### Selecting one of the crystals of space group Cm by its minimum optical phonon frequency

The question was which of 14 crystals of space group Cm had a minimum optical phonon frequency of 49.5 cm⁻¹, within 4.0 cm⁻¹. The minimum optical phonon frequency was calculated with PBEsol in VASP, one candidate at a time. The table below lists the mean nearest-neighbour distance of the candidates, taken from earlier calculations.

```
candidate,mean nearest-neighbour distance (Å)
Al2AsP,2.39
AlGaIn2P4,2.41
RbPTeH2O3,1.58
Al2InAs2P,2.43
KPH2SO3,1.50
Zn6Te5Se,2.55
Be5HgTe6,2.45
Cs2BrClO6,1.91
Mg2ZnHg2Te5,2.73
Al3Ga2As3P2,2.39
Al2Ga3AsP4,2.37
CaCu2SiSeS3,2.26
Al3InN4,1.92
Sc5AlN6,2.07
```

Previous results had indicated that, among crystals of space group Cm, a larger mean nearest-neighbour distance usually meant a lower minimum optical phonon frequency, and candidates were chosen with this in view.

The search began with Al3InN4, which gave 131.0 cm⁻¹.

Too high a value led to Mg2ZnHg2Te5, whose mean nearest-neighbour distance of 2.73 Å was larger. The calculation gave 23.6 cm⁻¹.

A straight line through the last two results put the target at a mean nearest-neighbour distance of about 2.53 Å. Of the candidates left, Zn6Te5Se came nearest, at 2.55 Å, and it gave 42.0 cm⁻¹.

A straight line through the two most recent results met the target at a mean nearest-neighbour distance of about 2.48 Å. Since Be5HgTe6 came nearest with 2.45 Å, it was taken next and gave 47.1 cm⁻¹.

The crystal examined last was accordingly the one being looked for.